**Finding the pressure that gives BeO (wurtzite) a chosen volume per atom**

For BeO (wurtzite), the question is which pressure gives a volume per atom of 6.68 Å³ within 0.02 Å³. It is answered with PET-OMAD-S calculations, run in UPET. Calculations can be run only at the settings 0, 3, 6 and 12 GPa, so the answer has to be taken from among these values.

The search starts at 0 GPa, with a result of 6.88 Å³.

Here the value is too high, and pressure lowers the volume per atom. This points to 6 GPa as the next setting, which yields 6.69 Å³. This is close enough to the target to fall within the tolerance, and the search finishes with two runs.